Calculations with r2SCAN in the unnamed code were used to find the pressure giving Hf3Nb2C5 (R-3m) a mean nearest-neighbour distance of 2.263 Å, within 0.001 Å. The set of settings was fixed in advance at 0, 2.5, 5 and 10 GPa, so runs could be made at these values only.

The search began at 0 GPa, which gave 2.276 Å.

The result up to this point was too high, and pressure usually brings the atoms closer together. The search therefore went on with 5 GPa, which gave 2.263 Å.

The result fell within the tolerance, and no further runs were needed.